We search for the biaxial strain in the (110) plane at which the volume per atom of ZnGeP2 (I-42d) reaches 20.042 Å³ within 0.020 Å³, using PET-OMat-S calculations in UPET. The available settings are limited to -1.5, -1, -0.5 and 0 %.

A first run at 0 % gives a value of 20.473 Å³. We know that stretching a crystal usually gives it more volume. As the present value is too high, the search continues with −0.5 % and obtains 20.326 Å³. A straight line through the last two runs reaches the target at about −1.47 %. The nearest available setting is −1.5 %, which gives 20.029 Å³. This satisfies the tolerance, and the search concludes.